The question addressed was which of 14 crystals that contain aluminium attains a minimum direct gap of 0.91 eV, within 0.08 eV. The minimum direct gap was calculated successively for single candidates, using PBE+D3(BJ) with CP2K. For each candidate, the volume per atom was determined in earlier calculations. These values are listed in the following table.

```
candidate          volume per atom (Å³)
Al2GaSb3 (I-4m2)                  29.16
Al4SbAs3 (Pmm2)                   24.30
AlBAsN (R3m)                      12.35
AlInP2 (R3m)                      22.88
AlInAs2 (R3m)                     25.63
AlGaSbAs (Pmm2)                   26.00
Al3GaSbAs3 (Ima2)                 24.44
GaAlAs2 (P-4m2)                   22.94
AlGaIn2O6 (Cm)                    11.60
AlAgBr2Cl2 (Cm)                   24.34
AlGaInP3 (Imm2)                   21.99
Al4AsP3 (P-43m)                   20.89
Al3InN4 (Cm)                      11.69
Al2GaIn2As5 (R3m)                 25.14
```

Among crystals that contain aluminium, a larger volume per atom has mostly been found together with a smaller minimum direct gap in earlier results. The choice of the next candidate is guided by this.

The first candidate was Al2GaIn2As5, for which a minimum direct gap of 0.16 eV was obtained.

Since the last result was too low, a candidate with a smaller volume per atom was taken. For AlGaInP3 (21.99 Å³), 1.47 eV was obtained.

Drawing a straight line through the previous two results pointed to a volume per atom of about 23.34 Å³. Among those left, GaAlAs2 (22.94 Å³) was closest. Its result was 1.03 eV.

Since the last result was too high, a candidate with a larger volume per atom was taken. For Al4SbAs3 (24.30 Å³), 0.89 eV was obtained.

This crystal meets the tolerance and is recorded as the result of the search, which required four runs.